Target: an in-plane stress of 0.248 GPa for Zn2CdHgTe4 (Cm), within 0.060 GPa. Setting varied: biaxial strain in the (001) plane. Each run is calculated with PET-OMat-S in UPET. The set of permitted settings is limited to -1, -0.5, +0.5 and +1 %.

The initial run is made at +1 % and gives 0.562 GPa. It is known that more stretching needs more tensile stress. As the value so far is too high, +0.5 % is the appropriate next setting. It yields 0.289 GPa. This value is close enough to the target, and the search stops here.